Calculations with PBEsol in VASP 6.6.1 are used to find the strain along [110] under uniaxial stress at which Ba2ZrSnO6 (P4/mmm) has a uniaxial stress of -5.78 GPa, to within 0.50 GPa. Calculations are available for -2, -1, +1 and +2 % only.

Starting at -1 %, a value of -2.72 GPa is obtained. So far the value is too high. -2 % is tried next, since more stretching needs more tensile stress. It gives -5.71 GPa. This meets the target: at -2 %, -5.71 GPa is obtained, after two runs in all.